# The band gap of Ag2CO3 (P2_1/m) versus the biaxial strain in the (100) plane, and where it meets the target

The question is at which biaxial strain in the (100) plane the band gap of Ag2CO3 (P2_1/m) reaches 0.480 eV, within 0.007 eV. I answered it with calculations using vdW-DF-C09 in SIESTA. Keep in mind that calculations could only be done for 0, +1.5, +3 and +4.5 %.

First try: 0 %, which gives 0.513 eV. With the first run at the end of the range already too high, the search could only move one way. Running +1.5 % gave 0.476 eV. With that, the target is met within tolerance and no further runs are needed. To hit 0.480 eV exactly, interpolation between runs suggests about +1.34 %.